Search among crystals of three elements for a target band gap

The search covers 10 crystals of three elements. Band gap is calculated successively with PBE0 in the unnamed plane-wave code until a value within 0.20 eV of 4.97 eV is found. Before the property calculations, each structure was relaxed with r2SCAN.

Mean atomic mass of the candidates, known in advance:

\begin{tabular}{lr}
\hline
candidate & mean atomic mass (u) \\
\hline
AgGaS2 (R-3m) & 60 \\
MgPbS2 (I4/mcm) & 74 \\
LuAlO3 (R-3c) & 50 \\
CdPbS2 (I4/mcm) & 96 \\
K2MnS2 (Ibam) & 39 \\
TiAl2O5 (Cmcm) & 23 \\
Rb2MnS2 (Ibam) & 58 \\
W2MoO9 (Cmmm) & 51 \\
In5Sb2P3 (R3m) & 91 \\
Zn2SiO4 (Pbam) & 32 \\
\hline
\end{tabular}

In earlier results for crystals of three elements, mean atomic mass and band gap mostly move in opposite directions: a higher mean atomic mass means a smaller band gap. This informs which candidate is tried.

Candidate 1: Rb2MnS2, result 3.52 eV. Since the value is below the target, K2MnS2 is chosen for its lower mean atomic mass (39 u). Result: 3.60 eV. Below target. A candidate with a lower mean atomic mass is taken: TiAl2O5, mean atomic mass = 23 u, giving 5.52 eV. Fitting a straight line to the last two points gives a mean atomic mass of about 28 u. Zn2SiO4, at 32 u, is the nearest match left. It yields 5.04 eV. This crystal is the one that was looked for.